# Determination of the pressure at which HCl (I4mm) attains a prescribed minimum direct gap

This problem asks for the pressure that brings the minimum direct gap of HCl (I4mm) to 5.032 eV, within 0.007 eV. Each run is an LDA calculation in GPAW 26.7.0 with local orbitals. The geometries used here come from a relaxation carried out beforehand with r2SCAN+D3(BJ). The settings for which runs can be made are limited to 0, 1, 2, 3 and 4 GPa. Values between or beyond these cannot be calculated.

At 2 GPa, the first calculation yields 4.950 eV. As the value falls short of the target and one point gives no direction, a second calculation is carried out at 1 GPa. It yields 4.911 eV. Taking the last two runs and assuming a straight line, the target is expected near 4.1 GPa. The nearest possible setting is 4 GPa, and it gives 5.035 eV. This lies within the tolerance of the target value, and no further runs are needed.